Using SevenNet-0 in SevenNet, we calculate the elastic constant C33 of 10 crystals that contain magnesium one at a time until one comes to 207 GPa, within 8 GPa. The volume per atom of each candidate is known from earlier calculations and is listed below.

```
candidate	volume per atom (Å³)
MgCdTe2 (P-4m2)	35.4
MgCoO2 (P3m1)	12.3
MgHg5Se3S3 (P3m1)	28.3
MgNiO2 (P3m1)	9.5
MgCo7O8 (P3m1)	12.2
MgZn4O5 (R3m)	12.4
MgCu2SeS2 (P3m1)	20.5
MgCuO2 (P3m1)	11.9
Mg4SiGeO8 (P3m1)	11.1
Mg6InSn (P4/mmm)	22.8
```

We choose with a rule drawn from earlier results for crystals that contain magnesium: a larger volume per atom mostly means a lower elastic constant C33.

We start with MgCdTe2, whose elastic constant C33 comes out as 46 GPa.

That is too low, so next we take a crystal with a smaller volume per atom: MgCu2SeS2, whose volume per atom is 20.5 Å³. It gives 89 GPa.

To bring the value up, we pick MgNiO2, whose volume per atom of 9.5 Å³ is smaller. This yields 250 GPa.

Fitting a straight line to the last two results gives a volume per atom of about 12.4 Å³ for the target. The best match left is MgZn4O5, with 12.4 Å³, and it gives 210 GPa.

So this crystal is the answer, matching 207 GPa closely enough.